The question here is which biaxial strain in its plane gives AsI3 (single layer) an ionisation energy of 6.226 eV, within 0.006 eV. I calculated it with PBE+D3(BJ) in PySCF 2.15.1. Structure relaxation was done earlier with PBEsol, and I kept those structures here. The only settings available for runs are 0, +0.5, +1 and +2 %.

I began with 0 % and got 6.197 eV.

The next run uses +0.5 % and gives 6.223 eV. I chose it because the first run, made at the extreme setting, gave a result that was too low, so only settings on one side were left. This meets the target of 6.226 eV within the tolerance, and I stopped after two runs.